# Which of the crystals of space group Cmmm that contain aluminium has the maximum instantaneous d-shell moment we want?

We search 8 crystals of space group Cmmm that contain aluminium for one with a maximum instantaneous d-shell moment of 1.70 μB, allowing 0.03 μB either way. Each candidate is calculated on its own, with PBEsol+DMFT in w2dynamics. A different method, r2SCAN, was used earlier to relax the crystal structures. The calculations assume a paramagnet at 600 K. Earlier calculations give us the maximum lasting d-shell moment of every candidate, listed here:

| candidate | max. lasting moment of a d shell (μB) |
|---|---|
| VAl | 0.270 |
| NbAl | 0.057 |
| Al3PtRu2 | 0.041 |
| AlMo | 0.088 |
| Al4Ni3Cu | 0.031 |
| Al3RhRu2 | 0.102 |
| Al4Ni3Pt | 0.050 |
| Al4Ni3Ag | 0.041 |

Earlier results for crystals of space group Cmmm that contain aluminium show that those with a larger maximum lasting d-shell moment mostly have a larger maximum instantaneous d-shell moment. We use this to guide our choice.

First we calculate Al4Ni3Pt and get a maximum instantaneous d-shell moment of 0.93 μB.

Too low. So we look for a larger maximum lasting d-shell moment and choose VAl, at 0.270 μB. Its result is 1.88 μB.

The value is above the target. We move to a smaller maximum lasting d-shell moment and pick AlMo, with 0.088 μB, which gives 1.73 μB.

This is the one we were after, with the target of 1.70 μB met, and the search ends after three runs.